# Screening crystals of three elements by mean nearest-neighbour distance

We are looking among 15 crystals of three elements for one with a mean nearest-neighbour distance of 2.408 Å, give or take 0.050 Å. Candidates are calculated one by one with PET-OMat-S in UPET. The mean atomic mass of each candidate is already known and is listed below.

| candidate | structure | mean atomic mass (u) |
|---|---|---|
| MnZnS2 | P3m1 | 46.11 |
| Al2SiO5 | Pnnm | 20.26 |
| HfSn5N8 | I-4 | 63.15 |
| VIrSi | half-Heusler | 90.42 |
| Mn2CdNi | P4/mmm | 70.24 |
| HgPb5S6 | P-6m2 | 119.08 |
| AgMo6S8 | R-3 | 62.67 |
| AuBiS2 | R-3m | 117.52 |
| WGe2O6 | C222 | 47.23 |
| Hg2SeS | P3m1 | 128.05 |
| Sc3AlN4 | I4/mmm | 27.23 |
| Ti2Al3Co3 | P-4m2 | 44.18 |
| SiGe6C3 | Cm | 49.99 |
| Cd4SnTe5 | R-3m | 120.63 |
| TaHO3 | R-3c | 45.99 |

Among crystals of three elements, those with a higher mean atomic mass mostly have a larger mean nearest-neighbour distance as well, judging by earlier results. That shapes which candidate we try. The first candidate is Mn2CdNi, and its mean nearest-neighbour distance comes out at 2.617 Å. The result is above target, so a lower mean atomic mass is called for. SiGe6C3 has 49.99 u and comes out at 2.077 Å. Linear estimate from the last two results: a mean atomic mass of about 62.40 u. Among the candidates left, AgMo6S8 is closest (62.67 u) and gives 2.419 Å. This is the crystal we were looking for, so the search stops after three runs.